## Screening crystals of two elements for a wanted band gap

Which of 10 crystals of two elements has a band gap of 3.8 eV, within 0.1 eV? To answer this, candidates are calculated one after another with HSEsol in VASP 6.6.1. All structures used here had first been relaxed with PBE+D3(BJ).

Each candidate's mean atomic mass is known in advance and is given in the following table.

| candidate | mean atomic mass (u) |
|---|---|
| NiCl2 (R-3m) | 43.2 |
| GaSe (P-6m2) | 74.3 |
| TiTe2 (CdI2 type) | 101.0 |
| TeSe5 (P2) | 87.1 |
| MoSe2 (P6_3/mmc) | 84.6 |
| SnS2 (P6_3mc) | 60.9 |
| HfTe2 (CdI2 type) | 144.6 |
| VI2 (CdI2 type) | 101.6 |
| HgS (zinc blende) | 116.3 |
| Nb3Br8 (R-3m) | 83.5 |

Earlier results for crystals of two elements show that those with a higher mean atomic mass mostly have a smaller band gap. This was used to guide the choice of the next candidate.

1. The first candidate is GaSe, and its band gap comes out as 1.6 eV.
2. The result is below the target, so we choose a crystal with a lower mean atomic mass, namely NiCl2 (43.2 u). It gives 3.8 eV.

The search stopped here, since this crystal gives the required value within the tolerance.